Matching a wanted mean nearest-neighbour distance among crystals of three elements

Among 11 crystals of three elements, we search for one with a mean nearest-neighbour distance of 2.2582 Å, within 0.0300 Å, calculating each candidate in turn with PET-MAD-S 1.6 in UPET. Below, each candidate appears with its known mean atomic mass.

```
candidate  structure  mean atomic mass (u)
In2TeC           R3m                 92.31
LiFeP         P4/nmm                 31.25
SiPbC2           R3m                 64.83
Ga6SbN5           Cm                 50.84
Y2Ti2O7        Fd-3m                 35.05
WSiGe           Cmcm                 94.85
Ir2RuW          Pmm2                167.34
Nb4CN3        Pmn2_1                 53.21
SrAgN       P4_2/mmc                 69.83
TaNbGe4         F222                 94.06
HfPb2Se4      I4/mmm                129.82
```

In earlier results for crystals of three elements, candidates whose mean atomic mass is higher mostly have a mean nearest-neighbour distance that is larger. This guides which one the search tries.

The search starts with Y2Ti2O7. Its mean nearest-neighbour distance is 2.0212 Å. To raise the value, we try SrAgN, with a mean atomic mass of 69.83 u, which is higher. It returns 2.2670 Å. With that, the search finds its crystal and ends.